Using GPAW with PBE+D3(BJ), runs for Ta3Nb3Br16 (Cm) at different values of biaxial strain in the (001) plane are made until the density comes within 0.01 g/cm³ of 6.20 g/cm³. Of all possible settings, only -0.5, 0, +0.5 and +1 % can be used in a run.

The search starts at 0 %, which gives 6.29 g/cm³. With the value too high and the fact that stretching a crystal usually lowers its density, +0.5 % is the next setting to run. It yields 6.24 g/cm³.

Drawing a straight line through the two latest results puts the target at about +0.90 %, so +1 % is used as the nearest available setting. Result: 6.20 g/cm³. +1 % gives 6.20 g/cm³, which meets the target of 6.20 g/cm³. That ends the search, after three runs.